In this example we wanted to know at which share of Al replaced by Sn the lattice parameter c of Al2Cu (I4/mcm) reached 5.47 Å, within 0.04 Å. We answered this with optB86b-vdW calculations in VASP. We restricted ourselves to 0, 25, 50, 75 and 100 %, because no calculations could be carried out at any other setting.

Our first run was at 0 %. It gave 4.87 Å.

We had started at one end of the range, and the result there was already too low. Because no setting lay further out on that side, the search could only continue in the other direction. The next run used 50 % and returned 5.26 Å.

A linear estimate from the last two runs put the target near 77 %. We used 75 %, the closest setting we could take, and obtained 5.48 Å.

That result fell within the tolerance of the target, and we ended the search after three runs.